Goal for NbWMo2S8 (Cm): find the pressure at which its change in volume per atom reaches −2.65 %, within 0.30 %. We calculate this with PBE+D3(BJ) in the unnamed plane-wave code. The available settings are limited to 1.5, 3, 4.5 and 6 GPa, and the answer must be sought among these.

Starting point 4.5 GPa, result −6.29 %. That falls short, but one run isn't enough to pick a direction. At 6 GPa we get −7.83 %. From a straight line through the two latest results, the target should be near 1.0 GPa. At 1.5 GPa, the closest option, the result is −2.52 %. That is within the tolerance, so the search stops here after three runs.